Calculations (PBEsol, Quantum ESPRESSO) are used to find at which strain along [0001] under uniaxial stress the phonon-limited electron mobility at 300 K across the stress of ScAl2N3 (P3m1) equals 25.6 cm²/(V s), to within 1.0 cm²/(V s). The mobility also draws on other calculations: HSE06 bands from VASP, and GGA electron–phonon couplings from Quantum ESPRESSO. The available settings are limited to 0, +1, +2 and +3 %.

At 0 %, 50.4 cm²/(V s) is obtained. The first run was made at an end of the available range and gave a value that was too high, so only settings on one side remain. +2 % was run next and gave 33.2 cm²/(V s). The last two runs, joined by a straight line, put the target near +2.9 %. At +3 %, the nearest available setting, 26.2 cm²/(V s) is obtained. This is within the tolerance, and the search ends.